The question was which strain along [010] under uniaxial stress brings the mean nearest-neighbour distance of Zr2NbRu3Si3 (Amm2) to 2.5362 Å, give or take 0.0004 Å. I answered it with PET-OMAD-S runs in UPET 0.3.1. The calculations can only be done at -3, -2, -1 and 0 %, so those are the values to pick from.

I started at -2 %. That gave 2.5338 Å.

So far the value is too low. Since stretching a crystal usually moves its atoms apart, the next setting should be 0 %. It gives 2.5382 Å.

A straight line through the last two runs reaches the target at about -0.9 %. The nearest available setting is -1 %. It gave 2.5363 Å.

This lies within the tolerance of the target. The search took three runs.